The search seeks, among 11 crystals that contain aluminium, one with a band gap of 4.03 eV to within 0.20 eV, calculating each candidate in turn with RPBE in Quantum ESPRESSO.

The table lists the known mean atomic mass of every candidate.

<table>
<tr><th>candidate</th><th>structure</th><th>mean atomic mass (u)</th></tr>
<tr><td>AlRu</td><td>CsCl type</td><td>64.0</td></tr>
<tr><td>AlGaInSb3</td><td>P3m1</td><td>96.1</td></tr>
<tr><td>NbAlO4</td><td>P-4m2</td><td>30.6</td></tr>
<tr><td>InAlN2</td><td>R-3m</td><td>42.5</td></tr>
<tr><td>Al3Ni2Rh</td><td>P-3m1</td><td>50.2</td></tr>
<tr><td>AlN</td><td>wurtzite</td><td>20.5</td></tr>
<tr><td>TiTaAl5Co</td><td>P4/mmm</td><td>52.8</td></tr>
<tr><td>ScAlN2</td><td>R-3m</td><td>25.0</td></tr>
<tr><td>Al2CuRh</td><td>P4/mmm</td><td>55.1</td></tr>
<tr><td>MgZnAl4O8</td><td>F-43m</td><td>23.3</td></tr>
<tr><td>YScAl2O6</td><td>R32</td><td>28.4</td></tr>
</table>

Candidates are selected according to a trend among crystals that contain aluminium: earlier results show that a higher mean atomic mass mostly goes with a smaller band gap. Calculation begins with Al2CuRh, whose band gap is 0.00 eV. To raise the result, AlN, with a lower mean atomic mass of 20.5 u, is calculated next: 4.00 eV. This crystal meets the criterion, and the search concludes after two runs.